### The minimum direct gap of crystals that contain indium compared with a target value

Which of 10 crystals that contain indium has a minimum direct gap of 2.9 eV, within 0.1 eV? The minimum direct gap is calculated with PBE+D2 in Quantum ESPRESSO 7.5, one candidate at a time. The crystal structures were relaxed beforehand with PBEsol, a different method from the one used for the values here. Each candidate's mean atomic mass is known from the start and appears in the following table.

```json
[
  {"candidate": "Al2GaIn3N6", "structure": "Cm", "mean atomic mass (u)": 46.02},
  {"candidate": "InAlN2", "structure": "R3m", "mean atomic mass (u)": 42.45},
  {"candidate": "Al2GaInO6", "structure": "P-3m1", "mean atomic mass (u)": 33.45},
  {"candidate": "Al2GaInS6", "structure": "P-3m1", "mean atomic mass (u)": 43.09},
  {"candidate": "ScZnInO4", "structure": "R3m", "mean atomic mass (u)": 41.31},
  {"candidate": "InNi2SbO6", "structure": "R3", "mean atomic mass (u)": 45.00},
  {"candidate": "AlIn5N6", "structure": "P31m", "mean atomic mass (u)": 57.09},
  {"candidate": "Al2GaInO6", "structure": "Cm", "mean atomic mass (u)": 33.45},
  {"candidate": "ScAlInN3", "structure": "C2/m", "mean atomic mass (u)": 38.13},
  {"candidate": "Y2AlInN4", "structure": "P3m1", "mean atomic mass (u)": 46.96}
]
```

Within crystals that contain indium, the minimum direct gap has mostly been smaller where the mean atomic mass is higher, according to earlier results. This rule, limited to crystals that contain indium, steers the choice of candidates.

The first candidate is ScZnInO4, with a minimum direct gap of 1.9 eV. The result falls short, and the next choice is Al2GaInO6 (P-3m1), whose mean atomic mass of 33.45 u is lower. It yields 2.9 eV. That is within the tolerance of the target, and this crystal is the one we wanted.